The question: at which pressure does the band gap of Cs2TeCl6 (Fm-3m) reach 2.44 eV, within 0.03 eV? Calculations with LDA in Quantum ESPRESSO answer it. These calculations use structures that were relaxed with PBEsol. Runs are available only at 0, 1, 2 and 3 GPa.

First run: at 0 GPa, the result is 2.52 eV. The first run used an extreme setting. Its value is too high. Only settings on one side remain. The next run uses 2 GPa. It gives 2.27 eV. A straight line through the last two runs reaches the target at about 0.6 GPa. The nearest available setting is 1 GPa. It gives 2.37 eV. The target, 2.44 eV, falls between the results for 0 GPa and 1 GPa. These two settings are neighbours. Neither run comes within the tolerance. 1 GPa is closest, with 2.37 eV. Linear interpolation puts the target at about 0.5 GPa.

For reference, the next table gathers all of these runs in the order in which they were done.

\begin{tabular}{lr}
\hline
pressure (GPa) & band gap (eV) \\
\hline
0 & 2.52 \\
2 & 2.27 \\
1 & 2.37 \\
\hline
\end{tabular}